### Searching among crystals of space group C2/m for a crystal with a chosen mean nearest-neighbour distance

This workflow searches 13 crystals of space group C2/m for one whose mean nearest-neighbour distance equals 1.9002 Å to within 0.0300 Å, calculating candidates one after another with PBEsol in VASP 6.6.1.

Already known for every candidate, the mean atomic mass is given in the following table.

```
candidate	mean atomic mass (u)
K2NaN9	19
ZrHfTi2N4	53
Ti5Al3N8	27
Zr2Hf3TiN6	71
Sc2InCu3O6	41
Ba2Bi2Se3O2	107
CrAsP	53
Al4SiO8	20
Co5Ir	81
Li4CdGeO4	28
CrAuO2	70
Fe3Te4	97
Ti2WSi6	50
```

Since, among crystals of space group C2/m, the mean nearest-neighbour distance has mostly been larger where the mean atomic mass is higher, the workflow takes this into account when choosing the next candidate.

1. Beginning with CrAuO2, the workflow obtains a mean nearest-neighbour distance of 2.0034 Å.
2. With the last result too high, ZrHfTi2N4 is chosen next for its lower mean atomic mass of 53 u. Its calculation gives 2.1606 Å.
3. The result for ZrHfTi2N4 moved away from the target, against the rule of thumb, which shows that mean atomic mass is not all that matters. The search continues. With the last result too high, Li4CdGeO4 is chosen next for its lower mean atomic mass of 28 u. Its calculation gives 1.9204 Å.

The result matches the target of 1.9002 Å within the tolerance, so the search stops with this crystal.